The goal is to find the strain along [001] under uniaxial stress at which the volume per atom for Li3VO4 (Pnma) comes to 10.696 Å³, within 0.020 Å³. I ran r2SCAN calculations in VASP at several settings. The calculations can only be done at -3, -1.5, 0, +1.5 and +3 %. Any answer has to come from that set.

At 0 %, the first calculation comes out at 10.736 Å³. The value so far is too high. Since stretching a crystal usually gives it more volume, the next setting to try is -3 %, which gave 10.580 Å³. The target lies between the results at -3 % and 0 %, so the next run is at -1.5 %, in between. It gives 10.651 Å³. So the search ends without a match. The results for -1.5 % and 0 % bracket 10.696 Å³, but both are outside the tolerance. The nearest is 0 % at 10.736 Å³, and a linear interpolation suggests the target would be reached at about -0.7 %.